CsCaF3 (cubic perovskite): setting the density with the biaxial strain in the (001) plane

We want to find the biaxial strain in the (001) plane at which CsCaF3 (cubic perovskite) has a density of 3.972 g/cm³, give or take 0.009 g/cm³. To find it, we run PBE calculations in VASP. The available settings are limited to 0, +1, +2 and +3 %.

The first calculation is done at +3 %. It comes out at 3.793 g/cm³. Our current value is too low, and stretching a crystal usually lowers its density. The search therefore moves to +1 %, which gives 3.908 g/cm³. A straight line through the last two runs reaches the target at about -0.1 %. The nearest setting available is 0 %, which gives 3.966 g/cm³. The result falls within the tolerance, so the search is finished after three runs.